## Searching films with (0001) faces for a target electron affinity

Target: an electron affinity of 5.3 eV, within 0.2 eV, among 12 films with (0001) faces. Candidates were calculated one by one with r2SCAN+rVV10 in VASP. The crystal structures had been relaxed beforehand with PBE.

From earlier calculations, the candidates have the following band gaps:

| candidate | crystal structure | film | band gap (eV) |
|---|---|---|---|
| SiSn(0001) | P-6m2 | 7.0 Å, H-capped | 0.636 |
| MgSiO3(0001) | R-3 | 9.1 Å | 4.696 |
| SnO2(0001) | P3_221 | 10.6 Å | 2.121 |
| In2S3(0001) | R-3c | 11.9 Å | 1.234 |
| Si3N4(0001) | P6_3/m | 7.3 Å | 2.268 |
| La2O3(0001) | P-3m1 | 18.6 Å | 4.308 |
| Si15Sb2N18(0001) | – | 7 Å, Sb at the surface | 1.699 |
| Te(0001) | P3_121 | 6.0 Å | 0.498 |
| Al2O3(0001) | R-3c | 13.1 Å | 5.482 |
| GeO2(0001) | P3_121 | 11.6 Å | 3.883 |
| In2O3(0001) | R-3c | 9.8 Å | 1.803 |
| SiO2(0001) | P3_121 | 11.0 Å | 4.162 |

For films with (0001) faces, earlier results show that a larger band gap mostly goes with a smaller electron affinity. The choice of candidate follows this.

1. For GeO2(0001), the first candidate, the electron affinity is 4.9 eV.
2. The result is below the target, so we moved to Si3N4(0001), whose band gap is smaller at 2.268 eV. It gives 3.8 eV.
3. Si3N4(0001) does not follow the rule of thumb: its result lies further from the target, so the band gap alone is not enough. We continued. Since the value falls short, we chose SiSn(0001), with a smaller band gap of 0.636 eV, and obtained 4.1 eV.
4. Since the value falls short, we chose Te(0001), with a smaller band gap of 0.498 eV, and obtained 5.3 eV.

This crystal matches the target of 5.3 eV, and the search stops.